For WSiGe (Cmcm), find the thickness of a film with (001) faces that gives a mean nearest-neighbour distance of 2.5695 Å, within 0.0020 Å. Method PET-MAD-S 1.6, program UPET. Runs are possible only at 4.6, 7, 9.3 and 11.6 Å.

Start at 4.6 Å, giving 2.5234 Å. With the first run at an end of the range and its value too low, only one direction is left. Running 9.3 Å gives 2.5559 Å. Not yet there, so further on to 11.6 Å: 2.5684 Å. That meets the target of 2.5695 Å within tolerance after three runs. Search complete.